To identify which of 9 crystals that contain nitrogen reaches a product of resistivity and mean free path of 9.93 ×10⁻¹⁶ Ω m² within 0.70 ×10⁻¹⁶ Ω m², the product of resistivity and mean free path is calculated candidate by candidate with r2SCAN as implemented in the unnamed code. Prior to these calculations, the structures were relaxed with PBEsol. For each candidate, the Fermi velocity obtained in earlier calculations is given in the table below.

```
candidate       mean Fermi velocity (×10⁵ m/s)
Ba2N (R-3m)                              2.991
RbN2 (I4/mmm)                            3.445
NbAlCN (P3m1)                            2.285
Hf2CN (R-3m)                             9.508
ZrHfN2 (R3m)                             6.811
GaSbAsN (Pmm2)                           5.833
HfVN2 (R3m)                              3.050
GaInAsN (Pmm2)                           4.909
HfTiN2 (R3m)                             5.109
```

For crystals that contain nitrogen, it is known from earlier results that the product of resistivity and mean free path is mostly smaller where the Fermi velocity is higher. This relation served as a guide in the search. For GaInAsN, the first crystal calculated, the product of resistivity and mean free path comes out as 30.65 ×10⁻¹⁶ Ω m². This result is too high, so a crystal with a higher Fermi velocity is taken next: Hf2CN, with a Fermi velocity of 9.508 ×10⁵ m/s. It gives 10.30 ×10⁻¹⁶ Ω m². With 10.30 ×10⁻¹⁶ Ω m², Hf2CN meets the target, after two runs in total.